Here the question is which of 12 point defects in crystals that contain potassium reaches a defect formation energy of 1.6 eV, give or take 0.3 eV. The defect formation energy is computed for one candidate at a time, with PBEsol in Quantum ESPRESSO.

For each candidate, the maximum shift of a host atom is available from earlier calculations:

```
candidate  crystal structure                                                                       defect  max. shift of a host atom (Å)
KHF2                  I4/mcm                                                  K vacancy, cell of 31 atoms                          0.247
K2Ag2TeSe               P4mm                                            Ag interstitial, cell of 25 atoms                          0.943
K2GeF6                 P-3m1                                             O interstitial, cell of 28 atoms                          0.920
Rb2KTaO8               I-42m                                    O vacancy (site 2 of 2), cell of 23 atoms                          0.967
CsKF2                 P4/mmm                           F vacancy (next to 4 Cs and 2 K), cell of 31 atoms                          0.207
K                        fcc                                             O interstitial, cell of 28 atoms                          0.634
K2Be2AsP               P-6m2                                          Be-on-As antisite, cell of 24 atoms                          0.015
CsKH2F4                 I422  Cs-on-K antisite, −1.5% biaxial strain in the (001) plane, cell of 32 atoms                          0.215
K3Ta2NbO9             P4/mmm                                    K vacancy (site 2 of 2), cell of 29 atoms                          0.036
KF                 rock salt                                                  F vacancy, cell of 31 atoms                          0.081
KInTe2                I4/mcm                                                 Te vacancy, cell of 31 atoms                          0.353
K2PdCl4               P4/mmm                                                 Cl vacancy, cell of 27 atoms                          0.213
```

For point defects in crystals that contain potassium, earlier results suggest that the defect formation energy is mostly lower where the maximum shift of a host atom is larger. We use this as a guide.

1. We start with the F vacancy in CsKF2, which gives 6.0 eV.
2. This is too high, so we move to a crystal with a larger maximum shift of a host atom: the O interstitial in K, with 0.634 Å. It gives -3.2 eV.
3. From a straight line through the two most recent results, the target corresponds to a maximum shift of a host atom of about 0.411 Å. The closest remaining crystal is the Te vacancy in KInTe2 (0.353 Å), with a result of 1.8 eV.

The result is within the tolerance, so this is the crystal we were looking for.